**Search among crystals of two elements by transverse speed of sound**

A transverse speed of sound of 1.68 km/s, within 0.09 km/s, is the target for a search among 15 crystals of two elements. Each candidate is calculated in turn with PW91 in SIESTA. Values of volume per atom from earlier calculations are available for all candidates. They are given below.

```
candidate,volume per atom (Å³)
CdSe (zinc blende),29.2
Ni3Si (Cu3Au type),10.8
InAs (zinc blende),29.8
SiSn (wurtzite),28.3
CdSe (rock salt),23.6
CdSe (wurtzite),29.3
Mg3P2 (P-3m1),20.1
MgTe (rock salt),27.1
Cu3Au (Cu3Au type),13.5
VH2 (fluorite),6.2
CdO (rock salt),13.6
YGa2 (P6/mmm),21.2
ZrCu (CsCl type),17.3
LaAg (CsCl type),27.3
TaCo3 (Cu3Au type),12.0
```

A trend is known from earlier results for crystals of two elements: a larger volume per atom mostly goes with a lower transverse speed of sound. It is applied here to guide the choice. For YGa2, the first candidate, a transverse speed of sound of 2.95 km/s is obtained. A larger volume per atom is sought because the last value is too high. The candidate CdSe (wurtzite) (29.3 Å³) is taken and gives 1.65 km/s. The crystal sought is thereby found, and no further candidates are examined.